The question is at which pressure the Drude plasma energy of ScAg (CsCl type) reaches 5.18 eV, within 0.02 eV. I answer it with PBEsol calculations in the unnamed plane-wave code. Keep in mind that the setup allows 0, 2.5, 5, 7.5 and 10 GPa and nothing else.

At 0 GPa, the first run comes out at 5.03 eV.
A value below the target came from the very first run, which used an extreme setting. Only the settings on the opposite side are left, and 5 GPa is tried next, giving 5.17 eV.
This lies within the tolerance, so I stop the search.